### Worked problem: a target minimum direct gap among crystals of space group F-43m

The task is to find, among 14 crystals of space group F-43m, one with a minimum direct gap of 2.0 eV within 0.2 eV. Each candidate is calculated in turn with PBE in FLEUR MaX-R8.1. The crystal structures were relaxed beforehand with another method, PBEsol.

Each candidate's mean atomic mass is listed here:

```
candidate   mean atomic mass (u)
CsRbTeI6                     123
ZnGa4CdO8                     42
MgZnIn4O8                     48
Hf5SiN8                       74
BaSrHfTiO6                    55
Mg4SiGeO8                     23
ZrSiO4                        31
HfSiO4                        45
TiSiO4                        23
ZnIn4CdO8                     55
Li2CuSb                       50
MgFePbH6                      33
Mg4SiSnO8                     27
HfTiSnPbO6                    65
```

Since earlier results for crystals of space group F-43m mostly pair a higher mean atomic mass with a smaller minimum direct gap, this trend directs the search.

Candidate one, BaSrHfTiO6, has a minimum direct gap of 2.5 eV.

That is too high, so a crystal with a higher mean atomic mass comes next: HfTiSnPbO6, with a mean atomic mass of 65 u. It gives 2.1 eV.

That matches the target of 2.0 eV, and the search stops after two runs.